On the share of As replaced by Sb required for a given lattice parameter c of GaIn3As3P (Pmm2)

At what share of As replaced by Sb does the lattice parameter c of GaIn3As3P (Pmm2) reach 6.190 Å, to within 0.020 Å? This question is addressed here by calculations with r2SCAN in VASP 6.6.1. The set of settings at which calculations were possible is limited to 0, 33.3, 66.7 and 100 %.

The search begins at 0 %, where the value obtained is 5.951 Å. A value that is too low at an extreme setting leaves only one direction open. Accordingly, 33.3 % was examined next, and it gave 6.061 Å. A straight line through the preceding two runs meets the target at approximately 72 %. Since 66.7 % is the nearest setting available, the calculation is made there, giving 6.194 Å. This value meets the target of 6.190 Å within the tolerance, so no further runs are required.